This part of the work searches over pressure for LiInH2F2 (R3m) until its minimum direct gap matches 2.83 eV to within 0.01 eV, using optB88-vdW calculations in SIESTA. For the geometry, we relied on structures relaxed earlier with PBEsol. For now, the set of settings we can run is limited to 0, 2, 4, 6 and 8 GPa.

Starting from 8 GPa, we get 2.91 eV. A value that is too high from the very end of the range narrows things down to one side. Our next run therefore used 4 GPa, and it returned 2.88 eV. The value moved toward the target but fell short, so the next run is further along, at 2 GPa, giving 2.86 eV. The linear estimate from the two most recent runs is about -1.0 GPa, so we went to the nearest available setting, 0 GPa. That gives 2.83 eV. That is within the tolerance, so the search ends here after four runs.